The task: find one of 10 films that contain arsenic whose ionisation energy is 5.43 eV, within 0.02 eV. We calculate candidates one by one with PBE in VASP 6.6.1.

For each candidate, earlier calculations provide the mean nearest-neighbour distance. We list these values below.

```
candidate            crystal structure    film  mean nearest-neighbour distance (Å)
Al2In3As2P3(11-20)                 R3m   8.3 Å                               2.4767
Ga2SbAs(11-20)                    P3m1   4.2 Å                               2.4865
GaIn2SbAs2(11-20)                 P3m1   8.8 Å                               2.6113
Al2In3Sb3As2(11-20)                R3m   4.4 Å                               2.6227
Al3Ga2As2P3(11-20)                 R3m   7.9 Å                               2.3843
Al6As5P(010)                        Cm  18.1 Å                               2.4334
Al2GaAs3(100)                    I-4m2   6.0 Å                               2.4704
Ga2In3Sb4As(11-20)                 R3m   6.8 Å                               2.6991
In2SbAs(11-20)                     R3m   4.5 Å                               2.6863
SbAsTe2S(010)                     C2/m   4.0 Å                               2.5010
```

For films that contain arsenic, earlier results link the two properties: when the mean nearest-neighbour distance is larger, the ionisation energy is mostly lower. We choose candidates with this in mind.

1. We start with Ga2SbAs(11-20). The result is 5.24 eV.
2. This is too low. So we pick a crystal with a smaller mean nearest-neighbour distance: Al3Ga2As2P3(11-20), with 2.3843 Å. It gives 5.42 eV.

That matches the target of 5.43 eV, and we stop here after two runs.